The aim is to find, among 10 point defects in crystals that contain nitrogen, one with a defect formation energy of 7.27 eV to within 0.20 eV. Candidates are calculated one after another using PBEsol in Quantum ESPRESSO. Earlier calculations give the outward shift of the neighbours of each candidate, as listed below.

```
candidate  crystal structure                                               defect  mean outward shift of neighbours (Å)
Y3Sc2GaN6               P3m1    Ga-on-Sc antisite (site 1 of 2), cell of 36 atoms                                 -0.05
Si3Ge3N8                 P-6    Si-on-N antisite (next to 3 Si), cell of 28 atoms                                  0.41
HfTi2N3                P-3m1                  Ti-on-Hf antisite, cell of 24 atoms                                 -0.03
GaInN2                   R3m                         Ga vacancy, cell of 27 atoms                                  0.33
Hf3InN4                Pm-3m                         Hf vacancy, cell of 31 atoms                                  0.09
YScGaInN4               P2/m                  In-on-Sc antisite, cell of 32 atoms                                  0.05
Sc3ZrN4                Pm-3m  N vacancy (next to 4 Sc and 2 Zr), cell of 31 atoms                                  0.08
Si5GeN8                   Pm    Ge-on-Si antisite (site 4 of 5), cell of 28 atoms                                  0.08
ZnGeN2                  R-3m                          N vacancy, cell of 27 atoms                                 -0.06
NbW2CN2                P-6m2                          W vacancy, cell of 23 atoms                                  0.05
```

Guided by earlier results for point defects in crystals that contain nitrogen, in which a larger outward shift of the neighbours mostly came with a higher defect formation energy, the search picks its candidates accordingly. As a starting point, the Ga-on-Sc antisite in Y3Sc2GaN6 is calculated, giving a defect formation energy of 4.30 eV. Too low a result leads to the Hf vacancy in Hf3InN4, a candidate with a larger outward shift of the neighbours (0.09 Å). The calculation gives 2.16 eV. With the Hf vacancy in Hf3InN4, the value moves away from the target despite the rule of thumb, so the outward shift of the neighbours cannot be all that counts. The search proceeds. Because the last result is too low, the Si-on-N antisite in Si3Ge3N8 is chosen next for its larger outward shift of the neighbours, 0.41 Å. It yields 7.32 eV. Since its value falls within the tolerance, this crystal is the one sought.